# Finding a crystal with a given effective electron mass among crystals of four elements

This example searches among 10 crystals of four elements. The goal is an effective electron mass of 0.652 mₑ, within 0.020 mₑ. Each run calculates one candidate with LDA in CP2K 2026.2. Before these calculations, the structures had been relaxed with PBE. From earlier calculations, each candidate has a known band gap. The table gives them.

```
candidate     structure  band gap (eV)
Y4ScInN6             Cm          0.547
ScAlIn2O6            Cm          2.040
YScSi2O7             C2          4.459
Y2ScAl3N6          Pmmm          0.694
KLaZr2O6           Pmm2          3.165
Al4SiGeS10       Pmn2_1          1.723
Ti2Pb4Sb2O13       Imm2          1.181
Al5GaAs3P3         P31m          1.254
Al5Ga2InN8        P-42m          2.421
Ca2ZnCdO4            Pm          1.359
```

To choose, we look at earlier results for crystals of four elements. There, a larger effective electron mass mostly goes with a larger band gap.

We start with Al4SiGeS10. The result is 0.321 mₑ. This is too low. So we pick a crystal with a larger band gap: Al5Ga2InN8, with 2.421 eV. It gives 0.247 mₑ. For Al5Ga2InN8 the value moved the wrong way. The rule of thumb fails here. The band gap alone does not decide the result. We continue. We are too low. A crystal with a larger band gap should help. KLaZr2O6 has 3.165 eV and gives 0.648 mₑ. This crystal meets the target of 0.652 mₑ. We stop after three runs.